**Search among crystals that contain silicon for a specified band gap**

Which of 14 crystals that contain silicon has a band gap of 3.7 eV within 0.2 eV? To answer this, candidates were calculated one after another using r2SCAN+D4 as implemented in the unnamed code. Each candidate's volume per atom is already known from earlier calculations, and the values are tabulated as follows.

```
candidate           volume per atom (Å³)
K2BaSi4 (Ima2)                      30.2
SiSe2 (C222_1)                      28.0
ThSiO4 (I4_1/amd)                   13.4
Sr3SiO (Pnma)                       25.5
MgAg2SiS4 (Pmn2_1)                  21.3
SiC (P6_3mc)                        10.3
SiS2 (Ibam)                         24.6
SiO2 (C222_1)                       14.4
Al2Ga2SiO8 (C2/m)                   10.0
Li2MgSiS4 (Pmn2_1)                  19.9
MgSiO3 (Cmcm)                        8.1
SiC2N4 (Pn-3m)                      20.9
BaNa2Si4 (Ima2)                     26.0
SiO2 (Pa-3)                          7.3
```

Among crystals that contain silicon, a larger volume per atom has in earlier results mostly gone with a smaller band gap. The selection of candidates was guided accordingly.

The first calculation, for MgAg2SiS4, yields a band gap of 2.2 eV. This is too low, so a crystal with a smaller volume per atom was chosen next: SiO2 (C222_1), with a volume per atom of 14.4 Å³. It gives 6.4 eV. Joining the last two points by a straight line suggests a volume per atom of roughly 18.8 Å³. We therefore calculated Li2MgSiS4 (19.9 Å³), the closest of those left, obtaining 3.8 eV. This crystal is therefore the one sought, and the search ends here.